Search over shear strain between [0001] and [1-100] for a wanted mean nearest-neighbour distance of K2ReBr3Cl3 (R3m)

Using GPAW with PBE, the search determines the shear strain between [0001] and [1-100] at which the mean nearest-neighbour distance of K2ReBr3Cl3 (R3m) equals 2.697 Å, within a tolerance of 0.001 Å. The available settings are 0, +1.5, +3 and +4.5 %, and runs at any other setting are not possible.

Starting at +3 %, the workflow obtains 2.692 Å. As the result is too low and the direction of change is not yet known, the workflow tries 0 % next and obtains 2.702 Å. The linear estimate from the last two runs is about +1.5 %. Taking the nearest available setting, +1.5 %, the calculation gives 2.697 Å. The result is within the tolerance, so the workflow accepts it and stops the search.